Matching a wanted effective hole mass within a set of crystals of three elements

Target: an effective hole mass of 0.922 mₑ, with a tolerance of 0.100 mₑ. Candidates: 16 crystals of three elements. Each is calculated in turn with GLLB-SC in GPAW. All structures used here come from a prior relaxation with PBE. For each candidate, the minimum direct gap from earlier calculations is listed here.

<table>
<tr><th>candidate</th><th>structure</th><th>minimum direct gap (eV)</th></tr>
<tr><td>Al2GaAs3</td><td>P3m1</td><td>1.679</td></tr>
<tr><td>AlIn4P5</td><td>Imm2</td><td>1.793</td></tr>
<tr><td>HfSi4C5</td><td>Cm</td><td>2.569</td></tr>
<tr><td>Al5InSb6</td><td>P31m</td><td>1.542</td></tr>
<tr><td>AlTlH4</td><td>I4/mcm</td><td>1.253</td></tr>
<tr><td>ZrSi7C8</td><td>P3m1</td><td>1.481</td></tr>
<tr><td>ZnGeO3</td><td>R3c</td><td>2.956</td></tr>
<tr><td>Al4AsP3</td><td>Amm2</td><td>2.536</td></tr>
<tr><td>PbZrO3</td><td>I4/mcm</td><td>4.313</td></tr>
<tr><td>CdPbTe2</td><td>R3m</td><td>2.063</td></tr>
<tr><td>ZnBeS2</td><td>P3m1</td><td>4.878</td></tr>
<tr><td>Sc2AlN3</td><td>P-3m1</td><td>3.174</td></tr>
<tr><td>Ti3Bi4O12</td><td>C2/m</td><td>4.154</td></tr>
<tr><td>HfTiO4</td><td>P-42_1m</td><td>4.467</td></tr>
<tr><td>AlIn3N4</td><td>Pm</td><td>1.033</td></tr>
<tr><td>CdHg5Te6</td><td>C2</td><td>1.144</td></tr>
</table>

Among crystals of three elements, a larger minimum direct gap has mostly gone with a larger effective hole mass in earlier results, and this guides which candidate we try.

The calculation for CdPbTe2, our first candidate, gives an effective hole mass of 0.565 mₑ. Because the result is too low, HfSi4C5 is calculated next. Its minimum direct gap of 2.569 eV is larger, and it yields 0.959 mₑ. This is the crystal we were looking for, so the search ends here.